# Screening crystals of four elements for a target density

The search covers 12 crystals of four elements for a density of 6.650 g/cm³ ± 0.200 g/cm³. Each candidate is calculated separately with PET-MAD-S 1.6 in UPET. The table gives the known mean atomic mass of every candidate.

| candidate | mean atomic mass (u) |
|---|---|
| CsKHfF6 (P3m1) | 51.61 |
| MgHg2TeSe2 (Immm) | 118.50 |
| AlIn4SbN6 (P3m1) | 57.67 |
| CsRbPb2Cl6 (P4/mmm) | 84.55 |
| GaBAsN (R3m) | 42.37 |
| K4ScTaCl12 (R-3m) | 44.87 |
| La2Au2SnAs (P-6m2) | 144.23 |
| NaInW2O8 (I-4) | 52.79 |
| InCu2Au2Sn (I4mm) | 125.76 |
| AlTlAsP (P3m1) | 84.31 |
| MgHfIn2O6 (P-3m1) | 52.84 |
| K2TaNbO6 (Fm-3m) | 44.80 |

For crystals of four elements, earlier results link a higher mean atomic mass to a higher density in most cases. This trend guides which candidate comes next.

Starting with La2Au2SnAs, the calculated density is 9.433 g/cm³. The value is too high. CsRbPb2Cl6, whose mean atomic mass is lower at 84.55 u, gives 3.867 g/cm³. From a straight line through the last two points, the target lies at a mean atomic mass of roughly 114.39 u. MgHg2TeSe2, with 118.50 u, comes closest and gives 7.983 g/cm³. The results and the guiding rule place the required mean atomic mass between 84.55 u and 118.50 u, for a target of 6.650 g/cm³. No remaining candidate has a mean atomic mass in that range, so the search ends here. The nearest value obtained was 7.983 g/cm³, for MgHg2TeSe2.